This search finds the biaxial strain in the (100) plane that gives RbYCdN2 (P222) a minimum direct gap of 1.932 eV, within 0.010 eV. Each run is a PBE0@PBE calculation in GPAW. Structures come from a prior relaxation with PBEsol. Only the settings -2.4, -1.2, 0, +1.2 and +2.4 % can be computed.

The search starts at 0 %, which gives 1.869 eV. The value lies below the target. With one point the direction is unknown, so a second run follows at +2.4 %, giving 1.740 eV.

A straight line through the two latest results meets the target near -1.2 %, so the next run uses -1.2 % and gives 1.926 eV. This is within the tolerance, so the search ends.